The task is to find the pressure for which the density of NaTaO3 (Pnma) equals 7.310 g/cm³, allowing 0.020 g/cm³. Runs are done with PBEsol in VASP. Possible settings for the runs: 0, 2, 4, 6 and 8 GPa only.

The first calculation, at 0 GPa, comes out at 7.100 g/cm³.

2 GPa next, because the value is too low and pressure raises the density. Result: 7.210 g/cm³.

The last two runs, joined by a straight line, meet the target at roughly 3.8 GPa. Using 4 GPa, the nearest available, gives 7.315 g/cm³.

Inside the tolerance, so search finished. Total: three runs.